Calculations with WC, carried out in SIESTA, are used to find the biaxial strain in its plane that brings the film height of Zr2TeSe2S (single layer) to 3.47 Å, within 0.01 Å. Runs exist for -1, 0, +1 and +2 % only.

At 0 %, the starting point, the result is 3.51 Å. This is too high. A single run does not show which way to go, so a second run is made at +1 %. It gives 3.47 Å. Here the result is close enough to 3.47 Å to fall within the tolerance, which ends the search.